For SnTe (rock salt), the strain along [110] under uniaxial stress is to be found at which the volume per atom equals 31.115 Å³ within 0.020 Å³. To this end, a series of calculations is performed in ABINIT with PBEsol. Runs were possible at 0, +0.8, +1.6 and +2.4 % only, and the discussion below is confined to these settings.

The search begins at 0 %, where the result is 31.078 Å³. At +1.6 %, the calculation gives 31.259 Å³. This setting was selected because the preceding value was too low and because stretching a crystal usually gives it more volume. The target falls between the values obtained at 0 % and at +1.6 %. A run at +0.8 %, lying between them, yields 31.169 Å³. A linear interpolation between the results for 0 % and +0.8 % suggests that the target of 31.115 Å³ would be reached at approximately +0.33 %. These two settings are neighbours, however, and neither yields a result within the tolerance, so the search ends without a match. The closer of them is 0 %, with 31.078 Å³.